The question is which pressure brings the lattice parameter a of Ta4Co6CuRh (Cm) to 8.3216 Å, within 0.0020 Å. It is answered by PBEsol calculations carried out with the unnamed plane-wave code. Runs are available at 0, 1.5, 3 and 4.5 GPa and at no intermediate or further settings.

A first run at 0 GPa results in 8.3691 Å. Because pressure usually shortens the lattice parameters, a value that is too high indicates which side to search. The next setting was 3 GPa, and the result was 8.3379 Å. The straight line through the two most recent results crosses the target at about 4.6 GPa. At 4.5 GPa, the nearest setting available, the result is 8.3225 Å. This meets the target within the tolerance. The search stops here, with three runs made in total.